Minimum direct gap of Al2GaP3 (P3m1) as a function of strain along [0001] under uniaxial stress

For Al2GaP3 (P3m1), the strain along [0001] under uniaxial stress is to be found at which the minimum direct gap equals 2.502 eV to within 0.010 eV. The question is answered by calculations with r2SCAN, using VASP. No settings other than -1.6, -0.8, 0, +0.8 and +1.6 % were considered in the calculations.

The value obtained in the first run, at 0 %, is 2.537 eV.

As the value is too high and a single run gives no direction, a further run at -0.8 % is required. It gives 2.470 eV.

No setting met the tolerance. The target 2.502 eV lies between the results for the neighbouring settings -0.8 % and 0 %, but neither result falls within the tolerance. The closest result, 2.470 eV, was obtained with -0.8 %. A linear interpolation between the two results reaches the target at about -0.42 %.